The aim is to find, among 10 crystals that contain indium, one whose linear thermal expansion coefficient at 300 K is 25.0 ×10⁻⁶/K within 0.8 ×10⁻⁶/K. Candidates are done one at a time, with r2SCAN in VASP. The candidates and their Debye temperatures from earlier calculations are listed in the table.

\begin{tabular}{lr}
\hline
candidate & elastic Debye temperature (K) \\
\hline
InN (wurtzite) & 384.4 \\
InAu2 (I4/mmm) & 119.0 \\
InP (wurtzite) & 303.6 \\
InAs (zinc blende) & 247.8 \\
In3AsP2 (Imm2) & 284.3 \\
In2Ru (Fddd) & 294.5 \\
InP (zinc blende) & 305.8 \\
InBiTe2 (R-3m) & 182.3 \\
In2SbAs (R3m) & 220.3 \\
In3SbAsP (Cm) & 245.6 \\
\hline
\end{tabular}

Among crystals that contain indium, those with a higher Debye temperature mostly have a smaller linear thermal expansion coefficient at 300 K. Earlier results show this. The search uses it.

The first calculation, for In2Ru, gives 12.8 ×10⁻⁶/K.

The value is too low. So the next pick is InBiTe2, whose Debye temperature is lower, at 182.3 K. It gives 24.6 ×10⁻⁶/K.

This is the crystal sought. The search took two runs.